# Selection of a crystal by shear modulus from crystals that contain hydrogen

To identify which of 11 crystals that contain hydrogen reaches a shear modulus of 30.0 GPa, within 1.0 GPa, the candidates are calculated in turn with PET-OMAD-S in UPET.

The mean nearest-neighbour distance of each candidate is known from earlier calculations and is listed below.

| candidate | structure | mean nearest-neighbour distance (Å) |
|---|---|---|
| Li4HCl3 | Pm-3m | 2.4677 |
| K2HF | P4/mmm | 2.6997 |
| Ni2HN | P-4m2 | 1.7286 |
| SrH2 | Pnma | 2.4444 |
| Zn2AsH | P4/mmm | 2.1434 |
| Sr3Ga3SiGe2H3 | R3 | 2.1076 |
| Li3HF2 | C2/c | 1.9957 |
| SrH2 | fluorite | 2.5051 |
| MgH2 | rutile | 1.9254 |
| YHO2 | Pmn2_1 | 1.4627 |
| CaAlSiH | P3m1 | 2.0887 |

Among crystals that contain hydrogen, a lower shear modulus is mostly seen where the mean nearest-neighbour distance is larger, according to earlier results. This guides the selection.

The search starts with SrH2 (Pnma), giving 24.7 GPa.

Too low a value is obtained, so the search moves to a smaller mean nearest-neighbour distance. For Sr3Ga3SiGe2H3, with 2.1076 Å, the result is 34.6 GPa.

With a straight line through the last two results, the target is placed at a mean nearest-neighbour distance of about 2.2641 Å. Of the candidates left, Zn2AsH is nearest, at 2.1434 Å, and the result is 29.8 GPa.

The target value of 30.0 GPa is reached with this crystal, after three runs in total.